Which of the crystals that contain gallium has the wanted c-axis lattice thermal conductivity at 300 K

We look for a crystal among 11 crystals that contain gallium whose c-axis lattice thermal conductivity at 300 K is 7.3 W/(m K), to within 1.0 W/(m K). Candidates are calculated one by one with PBEsol in VASP. Earlier calculations give the transverse speed of sound for every candidate, as shown in the following table.

```
candidate           transverse speed of sound (km/s)
GaAsS4 (I-4)                                   2.058
Al2GaP3 (I-4m2)                                4.036
AlGa2In2P5 (R3m)                               3.165
GaCuO2 (P6_3/mmc)                              3.146
AlGaB2N4 (R3m)                                 5.611
Al2GaIn2P5 (R3m)                               3.261
Ga2CdS4 (I-4)                                  2.367
YAl2GaN4 (P-42m)                               3.611
Al3Ga3Sb5As (P3m1)                             2.494
Al2GaN3 (P3m1)                                 5.184
ScAl2Ga3N6 (P-4m2)                             4.079
```

In earlier results for crystals that contain gallium, the c-axis lattice thermal conductivity at 300 K was mostly higher when the transverse speed of sound was higher. The next candidate is chosen with this in mind.

The search begins with ScAl2Ga3N6, and the result is 26.4 W/(m K). The value is too high, which points to a lower transverse speed of sound. The next choice, GaCuO2 at 3.146 km/s, yields 39.3 W/(m K). The result for GaCuO2 moved away from the target, against the rule of thumb, so the transverse speed of sound is not all that counts. The search continues. Since the result exceeds the target, the next choice is GaAsS4, whose transverse speed of sound of 2.058 km/s is lower. It yields 4.3 W/(m K). A linear estimate from the last two results points to a transverse speed of sound of about 2.151 km/s. The closest candidate left is Ga2CdS4, at 2.367 km/s. It gives 8.0 W/(m K). So this is the crystal that was looked for, and no further candidates need to be checked.